Which share of Ti replaced by Hf gives TiB2 (P6/mmm) a lattice parameter c of 3.2622 Å, within 0.0100 Å? Each run is a PET-OMAD-S calculation in UPET. Only the settings 0, 25, 50, 75 and 100 % are open for runs.

At 50 % the calculation gives 3.3319 Å. The value is above the target, and the direction is not yet known. Second run at 0 % gives 3.1843 Å. The last two points put the target near 26 % on a straight line. Run at 25 %, the nearest available, gives 3.2592 Å. Within tolerance at 25 % (3.2592 Å). Total: three runs.